At what thickness of a film with (11-20) faces does the density of states near the Fermi level of AlP (NiAs type) come to 0.243 states/eV per atom, within 0.006 states/eV per atom? I answered this with LDA calculations in SIESTA 5.4.2. In practice, runs were possible at the following settings and no others: 5.4, 7.2, 8.9 and 10.7 Å.

The first run, at 8.9 Å, gives 0.224 states/eV per atom. As the value is too low and the right direction is not yet known, the next run was at 10.7 Å. It gives 0.213 states/eV per atom.

The last step went the wrong way, so the next run was on the other side, at 7.2 Å. It gives 0.240 states/eV per atom. The result is within the tolerance of the target, so the search finished after three runs.